Candidates for a target volume per atom among crystals of four elements

Among 14 crystals of four elements, a crystal with a volume per atom of 17.09 Å³ ± 0.50 Å³ is sought. Candidates are calculated one by one with r2SCAN in the unnamed plane-wave code. The mean atomic mass of each candidate is already known:

| candidate | mean atomic mass (u) |
|---|---|
| ZrHf2CN2 (Imm2) | 81.37 |
| Ni2CuAu3Sn2 (Amm2) | 126.16 |
| HfNbCN (R3m) | 74.35 |
| Zn2CdSe2S (P3m1) | 72.20 |
| Ca4MgGe4Pb3 (P-43m) | 91.39 |
| Mg2GeSnN4 (Pc) | 37.00 |
| Nb2Cr2CN (P4mm) | 52.64 |
| MnNi2PtMo4 (P4/mmm) | 93.90 |
| Al2GaB2N5 (R3m) | 21.53 |
| TaNbVC3 (C2/m) | 60.14 |
| BaSrMoO4 (I4mm) | 54.99 |
| AlInCu2O4 (P2/m) | 41.61 |
| ZrTi2Pb3O9 (P4/mmm) | 63.50 |
| Ba2SrTi3O9 (P-3m1) | 43.32 |

Earlier results for crystals of four elements show that those with a higher mean atomic mass mostly have a larger volume per atom. This guides the choice of candidates. The first candidate is ZrTi2Pb3O9. Its volume per atom comes out as 12.97 Å³. Below target, so the next choice is ZrHf2CN2, with a higher mean atomic mass of 81.37 u. It yields 12.07 Å³. Contrary to the rule, ZrHf2CN2 lies further from the target than the previous candidate, so the mean atomic mass does not determine the result alone. Since the result falls short of the target, the search turns to MnNi2PtMo4, whose mean atomic mass is higher, at 93.90 u. Its result is 13.50 Å³. The straight line through the two latest results reaches the target near a mean atomic mass of 125.36 u. The nearest candidate left is Ni2CuAu3Sn2, at 126.16 u, which gives 16.76 Å³. This meets the target within the tolerance, and the search among the crystals ends here.